The aim is to find, among 10 crystals of space group P-3m1, one with an effective hole mass of 0.41 mₑ, to within 0.02 mₑ. Candidates are calculated one after another with WC, using GPAW 26.7.0.

From previous calculations, the minimum direct gaps of the candidates are:

```
candidate  minimum direct gap (eV)
Ca2MgS3                       3.23
Cd2HgF6                       1.95
SrAg2Se2                      0.39
Ca2MgSe3                      2.71
SrAg2S2                       0.70
Mg3P2                         1.76
Sr3SeO2                       1.82
SrAg2Te2                      0.79
Ca2MgTe3                      2.40
BaMg2P2                       1.67
```

Earlier results for crystals of space group P-3m1 show that those with a larger minimum direct gap mostly have a larger effective hole mass. This guides the choice of the next candidate.

First calculated: Ca2MgTe3, giving 0.33 mₑ. The result is too low. We move to a crystal with a larger minimum direct gap, Ca2MgSe3 (2.71 eV), which gives 0.40 mₑ. This crystal is the one that was looked for, so the search stops here.